Here the question is at what biaxial strain in the (100) plane the mean nearest-neighbour distance of TaO2F (P4_2/mmc) comes to 1.9296 Å within 0.0020 Å, and it is answered by PBEsol calculations run in VASP. At -2.4, -1.6, -0.8 and 0 %, and at no other setting, runs could be performed.

Starting at 0 %, the calculation yields 1.9514 Å. It is known that stretching a crystal usually moves its atoms apart. With the current value too high, -0.8 % is chosen next and yields 1.9402 Å. Next, -1.6 % is chosen as the available setting nearest to -1.56 %, where a straight line through the last two results meets the target. It gives 1.9289 Å. With this value inside the tolerance, the search is complete.

For reference, the runs discussed above are summarized below in chronological order.

| strain (%) | mean nearest-neighbour distance (Å) |
|---|---|
| 0 | 1.9514 |
| -0.8 | 1.9402 |
| -1.6 | 1.9289 |